### Looking through crystals of space group I-4 that contain arsenic for a wanted lattice parameter a

Aim: among 10 crystals of space group I-4 that contain arsenic, find one with a lattice parameter a of 5.3435 Å (tolerance 0.0300 Å). Each candidate is calculated in turn with HSE06, using VASP. The mean atomic mass of each candidate is already known:

```
candidate    mean atomic mass (u)
GaInCdSiAs4                 78.09
ZnCdSi2As4                  66.71
Mg2SiSnAs4                  61.89
ZnAgAsO4                    44.60
Be2SiSnAs4                  58.06
Zn2GeSnAs4                  77.72
MgHgSn2As4                  95.25
BeCdGe2As4                  70.80
MgHgPb2As4                 117.37
MgHgGe2As4                  83.73
```

Earlier results for crystals of space group I-4 that contain arsenic show that those with a higher mean atomic mass mostly have a larger lattice parameter a. Used this to choose the next candidate.

Started with MgHgGe2As4. Its lattice parameter a comes out at 5.9542 Å. Since the last result is too high, tried ZnAgAsO4 (a lower mean atomic mass, 44.60 u) and got 5.0464 Å. The last two results, joined by a straight line, meet the target at a mean atomic mass of about 57.41 u. Of the remaining crystals, Be2SiSnAs4 (58.06 u) is closest. It gives 5.4594 Å. Search closed without a match. Going by the results so far and the rule used to guide the search, the crystal sought should have a mean atomic mass between 44.60 u and 58.06 u, but none of the untried candidates falls in that range. Closest result: Be2SiSnAs4, at 5.4594 Å.